### Crystals that contain zirconium: selection by shear modulus

For 10 crystals that contain zirconium, the question is which one reaches a shear modulus of 154.3 GPa within 4.0 GPa. One candidate after another is calculated with PET-OMAD-S, using UPET.

Earlier calculations give the formation energy of each candidate, as listed below.

```
candidate,formation energy (eV/atom)
ZrZnH6 (R-3m),-0.06
ZrSi3C4 (Amm2),-0.01
ScZr3Ru4 (Im-3m),-0.66
Zr2PdPtSi4 (Pm),-0.77
ZrSiGeC (R3m),-0.01
Zr3HfGa2 (Fmm2),-0.49
ZrHfTiN3 (Imm2),-1.93
ZrTiV2Si8 (C222),-0.57
ZrC (rock salt),-0.94
ZrTiTa2N4 (Pmm2),-1.62
```

For crystals that contain zirconium, earlier results indicate that the shear modulus is mostly lower where the formation energy is higher. This trend guides the choice.

Calculation begins with Zr2PdPtSi4, which gives 60.5 GPa. This is too low, so a crystal with a lower formation energy comes next: ZrTiTa2N4, whose formation energy is -1.62 eV/atom. It gives 154.0 GPa. With this value inside the tolerance, the search is complete after two runs.